For MoSeS (P-3m1), we need the number of layers at which its band gap comes to 1.208 eV within 0.020 eV. We find it with HSE06@PBE runs in GPAW 26.7.0. All crystal structures used here come from an earlier relaxation with PBE+D3(BJ). The available settings are 1, 2, 3 and 4 layers, and runs are limited to these.

A first run at 3 layers returns 1.243 eV. The value is above the target. With only one point, the direction is unclear, so we try 1 layer and get 2.268 eV. Wrong direction. We switch to 4 layers on the other side and get 1.194 eV. The target of 1.208 eV is thus met within the tolerance after three runs.